To pin down the strain along [001] under uniaxial stress at which NbW3S8 (Pmm2) had a density of 7.32 g/cm³, within 0.01 g/cm³, a series of GFN1-xTB runs was made in tblite. Only a fixed set of settings was available for the simulations: -2.4, -1.2, 0, +1.2 and +2.4 %.

The search began at −1.2 %, which gave 7.44 g/cm³.

The value so far was too high. Since stretching a crystal usually lowers its density, the next run used +1.2 %, which gave 7.33 g/cm³. This result fell within the tolerance, so no further runs were needed. In all, the search took two runs.